One candidate at a time, r2SCAN calculations in VASP 6.6.1 give the maximum gap near the Fermi level of 16 germanium-doped crystals until one reaches 0.7 eV, within 0.1 eV.

Known from earlier calculations, the distance to the site's neighbours values of the candidates are as follows.

| candidate | crystal structure | defect | mean distance to neighbours (Å) |
|---|---|---|---|
| C | – | Ge-doped, sheet, cell of 32 atoms | 1.861 |
| Al2SiO5 | Pnma | Ge-doped, cell of 32 atoms | 1.737 |
| SiC2N4 | Pn-3m | Ge-doped, cell of 56 atoms | 1.622 |
| Ga3InAs2P2 | R3m | Ge-doped, cell of 32 atoms | 2.456 |
| Al3GaSb4 | R3m | Ge-doped, cell of 32 atoms | 2.485 |
| P3N5 | Imm2 | Ge-doped, cell of 32 atoms | 1.791 |
| TlS | I4/mcm | Ge-doped, cell of 32 atoms | 2.244 |
| GaAlN2 | P3m1 | Ge-doped, cell of 32 atoms | 1.967 |
| AlGa2InSb3P | Pm | Ge-doped, cell of 32 atoms | 2.678 |
| AlInP2 | P-4m2 | Ge-doped, cell of 32 atoms | 2.441 |
| CaMg2Bi2 | P-3m1 | Ge-doped, cell of 30 atoms | 2.893 |
| AlGaAsP | R3m | Ge-doped, cell of 28 atoms | 2.435 |
| Al3InSbP3 | Pmm2 | Ge-doped, cell of 32 atoms | 2.424 |
| ScAl2GaO6 | R3 | Ge-doped, cell of 40 atoms | 2.084 |
| GaAl3N4 | P3m1 | Ge-doped, cell of 32 atoms | 1.988 |
| AlAgS2 | I-42d | Ge-doped, cell of 32 atoms | 2.403 |

For germanium-doped crystals, a larger distance to the site's neighbours has mostly come with a smaller maximum gap near the Fermi level in earlier results, and the choice uses this. First up: Ge-doped GaAlN2. Result: 2.7 eV. Too high. A crystal with a larger distance to the site's neighbours comes next: Ge-doped Ga3InAs2P2, at 2.456 Å. It gives 0.7 eV. That matches 0.7 eV within the tolerance, so this is the crystal.